Among 11 crystals that contain calcium, one with a maximum zone-centre phonon frequency without LO shift of 189.2 cm⁻¹ is sought. The tolerance is 30.0 cm⁻¹. Calculations run one by one with VASP 6.6.1 and PBEsol.

For each candidate, the mean atomic mass is known in advance:

```
candidate              mean atomic mass (u)
CaGeN2 (R-3m)                            35
SrCa2S3 (P-3m1)                          44
CaAuSb (half-Heusler)                   120
BaCaNb2O6 (Fm-3m)                        46
Ca3Ag3BiP2 (P-6)                         79
Ca3TeC (Pm-3m)                           52
Sr2CaBi2 (P-3m1)                        127
K2CaC2O6 (R-3m)                          22
CaAlInTe2S2 (C2)                         72
CaMgAsBr (Pmm2)                          55
CaO2 (I4/mmm)                            24
```

For crystals that contain calcium, the mean atomic mass and the maximum zone-centre phonon frequency without LO shift tend to move in opposite directions. A higher mean atomic mass usually means a lower maximum zone-centre phonon frequency without LO shift. The search uses this pattern.

The search starts with Sr2CaBi2. The result is 134.1 cm⁻¹. A result that is too low calls for a lower mean atomic mass. The candidate Ca3Ag3BiP2 has 79 u. It yields 239.3 cm⁻¹. This is above the target. The next candidate should have a higher mean atomic mass. The choice is CaAuSb (120 u), which gives 198.0 cm⁻¹. With this result the search is complete after three runs. This crystal is the answer.